Finding the share of S replaced by Se that gives PtSnS4 (single layer) a set mean nearest-neighbour distance

GPAW calculations with PBEsol guide the search. The target is a mean nearest-neighbour distance of 2.461 Å for PtSnS4 (single layer), within 0.006 Å. We vary the share of S replaced by Se. Our data set gives results at 0, 37.5, 50, 87.5 and 100 % only.

At 37.5 % the calculation gives 2.449 Å. This is below the target. We do not yet know the direction, so a second run at 0 % follows. It yields 2.413 Å. Fit a straight line to the last two points. It predicts the target at about 50 %. At 50 %, the nearest setting, we obtain 2.463 Å. The result is within the tolerance, so no further run is needed.